The question is which of 13 crystals of four elements reaches a transverse speed of sound of 2.1 km/s to within 0.1 km/s. Candidates are calculated one after another with optB88-vdW in SIESTA.

Known mean atomic mass of the candidates:

| candidate | mean atomic mass (u) |
|---|---|
| GaBAsP (R3m) | 47 |
| Ba2TiPbO6 (Fm-3m) | 63 |
| VCu3SeS3 (R3m) | 52 |
| Mg5TeSe2S2 (I-4m2) | 47 |
| InBSbP (R3m) | 70 |
| Cd3HgSeS3 (P3m1) | 89 |
| Pb2SeSO6 (Pm) | 62 |
| Cs2AgBiBr6 (Fm-3m) | 106 |
| CaCdPF (P4/nmm) | 51 |
| Mg4SiPbO8 (F-43m) | 33 |
| Mg4SiSnO8 (F-43m) | 27 |
| Sc2AsPO8 (I-4m2) | 27 |
| Cs2InAgBr6 (Fm-3m) | 97 |

The choice is guided by earlier results for crystals of four elements: in most of them, a higher mean atomic mass is accompanied by a lower transverse speed of sound.

The search starts with Mg4SiSnO8, which gives 4.4 km/s.

The result exceeds the target. The next candidate therefore has a higher mean atomic mass: Cd3HgSeS3 (89 u), which gives 1.6 km/s.

Estimate (straight line through the last two results): mean atomic mass about 78 u. Nearest remaining: InBSbP (70 u). Result: 2.9 km/s.

No crystal was found to meet the target of 2.1 km/s. According to the rule governing the search and the values obtained so far, the required mean atomic mass lies between 70 u and 89 u, and none of the untried candidates lies within that span. Closest recorded value: 1.6 km/s, for Cd3HgSeS3.